# A crystal with a chosen minimum direct gap among crystals that contain oxygen

Among 11 crystals that contain oxygen, we look for a crystal whose minimum direct gap equals 1.317 eV within 0.060 eV. Each candidate is calculated in turn with PW91 in GPAW. The following table gives the formation energy of each candidate as obtained in earlier calculations.

| candidate | structure | formation energy (eV/atom) |
|---|---|---|
| Sc2CdO4 | spinel | -2.899 |
| Sr2InAgO4 | P4/mmm | -1.815 |
| YAlO3 | P3m1 | -3.065 |
| SnSiO4 | F-43m | -1.977 |
| HfGeO4 | Cmmm | -2.504 |
| HfSiO4 | Cmmm | -2.883 |
| WMoO6 | P4mm | -2.102 |
| Ga2CdO4 | spinel | -1.674 |
| Ca2InAgO4 | P4/mmm | -1.705 |
| Lu2ScAlO6 | P4/mmm | -3.023 |
| Zr3HfO8 | P-4m2 | -3.487 |

The choice follows a trend from earlier results for crystals that contain oxygen: those with a higher formation energy mostly show a smaller minimum direct gap.

The first candidate, WMoO6, gives 0.164 eV.

This is too low, so we turn to a crystal with a lower formation energy: HfSiO4, with -2.883 eV/atom, gives 1.799 eV.

A linear estimate from the last two points suggests a formation energy near -2.653 eV/atom. The closest remaining candidate is HfGeO4, at -2.504 eV/atom, giving 1.447 eV.

Search terminated without result. From the results so far and the search rule, the sought crystal should have a formation energy between -2.504 eV/atom and -2.102 eV/atom. None of the untried candidates falls in this interval. Closest value obtained: 1.447 eV, for HfGeO4.